**The lattice parameter c of GaN (wurtzite) as a function of share of N replaced by P: search for the target value**

The share of N replaced by P at which the lattice parameter c of GaN (wurtzite) reaches 5.886 Å within 0.060 Å is sought. It is determined by r2SCAN calculations with the unnamed plane-wave code. The settings available for runs are limited to 0, 16.7, 66.7, 83.3 and 100 %.

The first run, at 83.3 %, gives 6.138 Å. Since the result is too high and one run does not show the direction, 66.7 % is tried next. The result is 5.924 Å. Since the target is reached within the tolerance, the search is complete.